Among 11 crystals of two elements, we looked for a crystal with an energy of the first bright exciton of 3.56 eV, within 0.30 eV. Each candidate was calculated separately with HSE06+BSE in VASP. All structures used here had first been relaxed with r2SCAN+rVV10.

The known mean atomic mass of each candidate is given below.

| candidate | mean atomic mass (u) |
|---|---|
| CS2 (Pa-3) | 25.4 |
| BN (Fmm2) | 12.4 |
| Ge2O3 (R-3) | 38.7 |
| BS (R-3m) | 21.4 |
| BN (P6_3/mmc) | 12.4 |
| MoO3 (P2_1/m) | 36.0 |
| AlS (R-3m) | 29.5 |
| BN (wurtzite) | 12.4 |
| BN (P-6m2) | 12.4 |
| BN (zinc blende) | 12.4 |
| Se2C (rutile) | 56.7 |

Among crystals of two elements, earlier results indicated that the energy of the first bright exciton was mostly lower where the mean atomic mass was higher. The search was guided by this. The calculation for the first candidate, AlS, gave 2.85 eV. Since the value was too low, the next candidate had a lower mean atomic mass. This was CS2, with a mean atomic mass of 25.4 u, and it gave 3.50 eV. This crystal met the requirement, and no further candidates were checked.